**How the share of Mo replaced by Nb can be chosen to give MoSiC2 (P3m1) a set distance to the site's neighbours**

The question for MoSiC2 (P3m1) is this: at which share of Mo replaced by Nb does its distance to the site's neighbours come to 2.111 Å, within 0.001 Å? Calculations with r2SCAN in the unnamed plane-wave code will tell us. In answering this, we are restricted to the settings at which a run can be made, namely 0, 5.56, 11.11 and 25 %.

We begin at 5.56 %, where the calculation yields 2.102 Å. That lies below the target. With only one run we do not yet know which way to move, so we add a run at 25 %, which yields 2.111 Å. This meets the target of 2.111 Å within the tolerance, which brings the search to an end.